Here is a search problem. For GaN (wurtzite), at which biaxial strain in the (0001) plane does the volume per atom come to 11.664 Å³ within 0.020 Å³? The runs use LDA in GPAW. For this exercise, a calculation can be done at 0, +1, +2 and +3 %, but not in between or beyond these values.

Our first try is at 0 %, and it comes out at 11.496 Å³. So far the result is too low. Here it helps that stretching a crystal usually gives it more volume. Following that, we move to +2 %, which gives 11.819 Å³. A straight line through the last two runs reaches the target at about +1.0 %. The nearest available setting is +1 %, and it gives 11.658 Å³. The result falls within the tolerance, so the search is finished after three runs.